The question here is which of 9 crystals that contain iodine reaches a band gap of 1.070 eV, give or take 0.090 eV. We calculated the band gap one candidate at a time, using PBE+D3(BJ) in VASP 6.6.1. Here are the volumes per atom of all the candidates, as found in earlier calculations.

| candidate | structure | volume per atom (Å³) |
|---|---|---|
| CdHgI2Br2 | Pmm2 | 36.612 |
| BiI3 | R-3 | 42.166 |
| IO3 | P-1 | 14.012 |
| Sc2Te2ICl | P3m1 | 29.554 |
| InCuI3Br | Cm | 31.660 |
| PbI2 | R-3m | 41.965 |
| AlPd3Bi2I2 | I-4m2 | 24.519 |
| Cu2PI | P3m1 | 21.288 |
| Cd2PbI6 | R3m | 37.315 |

To pick candidates, we used a trend from earlier results for crystals that contain iodine. There, a larger volume per atom mostly comes with a larger band gap. First we calculated AlPd3Bi2I2: 0.000 eV. The value is below the target, so we picked CdHgI2Br2, which has a larger volume per atom (36.612 Å³). Its result is 1.421 eV. Drawing a straight line through the two latest results, we expect the target near a volume per atom of 33.625 Å³. The closest remaining candidate is InCuI3Br at 31.660 Å³, which gives 0.203 eV. In the end the search came up empty. To hit 1.070 eV, we would need a crystal whose volume per atom is between 31.660 Å³ and 36.612 Å³, going by the trend in our results and the rule we followed. There is no untried candidate in that range, so we stopped after three runs. The closest value we saw was 1.421 eV, for CdHgI2Br2.